Among 12 crystals of space group Cm that contain phosphorus, one with a shear modulus of 35 GPa (tolerance 1 GPa) is sought. Each candidate is calculated in turn with PET-OMat-S+D3(BJ) in UPET. The table lists the formation energy of every candidate, as known from earlier calculations.

| candidate | formation energy (eV/atom) |
|---|---|
| Al2In3SbP4 | -0.2504 |
| Al5In3Sb4As2P2 | -0.1592 |
| Al2Ga5InP8 | -0.4038 |
| AlGa5As2P4 | -0.3853 |
| Ga5As4P | -0.3098 |
| Ga5InP6 | -0.3520 |
| AlGa2AsP2 | -0.4155 |
| AsPTeSe2 | -0.0203 |
| Al5As4P | -0.4412 |
| Al4B3P7 | -0.3461 |
| Al3In3Bi3AsP2 | -0.0269 |
| In5As4P | -0.1679 |

Among crystals of space group Cm that contain phosphorus, a higher formation energy has mostly gone with a lower shear modulus in earlier results, and the choice follows this.

The first run, for Al3In3Bi3AsP2, gives 25 GPa. Too low, hence Al5In3Sb4As2P2, with formation energy -0.1592 eV/atom, which is lower. It gives 28 GPa. Below the target, so a lower formation energy is needed: Al2In3SbP4, at -0.2504 eV/atom, gives 31 GPa. By a straight line through the last two results, the target lies at a formation energy of about -0.3720 eV/atom, so AlGa5As2P4 (-0.3853 eV/atom) is next: 46 GPa. The last two results, joined by a straight line, point to a formation energy near -0.2864 eV/atom. Ga5As4P, at -0.3098 eV/atom, comes nearest and gives 40 GPa. Result: none found. The results so far and the search rule place the wanted formation energy between -0.3098 eV/atom and -0.2504 eV/atom, but no untried candidate lies in that range. Closest: Al2In3SbP4, with 31 GPa.